Target: a volume per atom of 21.26 Å³ ± 0.01 Å³ for Rb2Ni3S4 (Fmmm). Parameter varied: strain along [010] under uniaxial stress. Method: PET-OMat-S+D3(BJ), UPET 0.3.1. Only the settings -2.25, -1.5, -0.75 and 0 % are available for the calculations.

First setting: -1.5 %. Result: 21.21 Å³. The current result is too low. It is known that stretching a crystal usually gives it more volume, so the search moves to 0 %, where the value is 21.26 Å³. With this result inside the tolerance, the search is concluded.